The maximum atomic spin moment of VAlO3 (R-3) and the thickness of a film with (0001) faces needed to reach a given value

The question for VAlO3 (R-3) is this: at which thickness of a film with (0001) faces does its maximum atomic spin moment come to 1.301 μB, within 0.004 μB? Calculations with PBEsol in Quantum ESPRESSO will tell us. Here the choice is limited: a run can be performed at 4.5, 9.1, 13.6 and 18.2 Å, and at no other setting.

Our first run is made at 18.2 Å and returns 1.329 μB. The first run was made at one end of the range of settings, and its value came out too high. Only settings on one side of it are left to try, so we turn next to 13.6 Å, which gives 1.315 μB. We are moving in the right direction but have not gone far enough. Continuing to 9.1 Å, we obtain 1.298 μB. Since this is within the tolerance of the target, the search ends at this point.

To summarise the procedure, the table lists every run described so far, in the sequence in which it was performed.

```
thickness (Å)  max. spin moment of an atom (μB)
18.2                                      1.329
13.6                                      1.315
9.1                                       1.298
```